At what pressure does the Drude plasma energy of Li (bcc) reach 7.203 eV, to within 0.020 eV? We answer this with calculations using PBE in VASP. The choice is restricted to 0, 1, 2 and 4 GPa, since these are the only settings at which a run can be made.

We begin at 1 GPa and obtain 6.862 eV.

The value is too low, but from one run we cannot tell the direction. So we try 4 GPa, which gives 7.205 eV.

This meets the tolerance, and no further runs are needed.

For exactly 7.203 eV, interpolation between the runs suggests a setting of about 3.98 GPa.